This entry searches for the thickness of a hydrogen-capped film with (110) faces at which the minimum direct gap of Si (diamond) is 2.03 eV, allowing 0.06 eV. PBEsol calculations in GPAW 26.7.0 supply the values. The setup allows runs at 3.8, 7.7, 11.5 and 15.4 Å, with no settings in between or beyond these.

At 15.4 Å the result is 0.75 eV.

Only one direction is open now. The first run used the setting at the edge of the range and fell short, so the next run uses 7.7 Å. Its result is 1.10 eV.

The direction was right, the step too short. At 3.8 Å the value is 2.05 eV.

That meets the target: at 3.8 Å the value is 2.05 eV, close enough to 2.03 eV. The search took three runs.